### Finding the pressure that gives Al2Au (antifluorite) a chosen density

Calculations with PBE in CP2K 2026.2 determine the pressure that brings the density of Al2Au (antifluorite) to 7.72 g/cm³ within 0.02 g/cm³. The available settings are limited to 0, 1.5, 3 and 6 GPa.

Starting at 0 GPa, the result is 7.52 g/cm³. Current value: too low. Because pressure raises the density, the search moves to 3 GPa and obtains 7.73 g/cm³.

That matches 7.72 g/cm³ within tolerance, and the search stops here, after two runs. The setting for exactly 7.72 g/cm³, interpolated between runs, is about 2.86 GPa.